### Adjustment of pressure to meet a density specification for Ti7C2N5 (C2/m)

To find the pressure that brings the density of Ti7C2N5 (C2/m) to 5.588 g/cm³ (within 0.010 g/cm³), a series of GFN1-xTB calculations was run in tblite. Only the following settings can be checked: 0, 4, 8 and 12 GPa.

First, at 0 GPa: 5.422 g/cm³. At this stage the value is too low. Given that pressure raises the density, 8 GPa is the setting to try. It returns 5.591 g/cm³. That is within tolerance of the target, so the search stops here.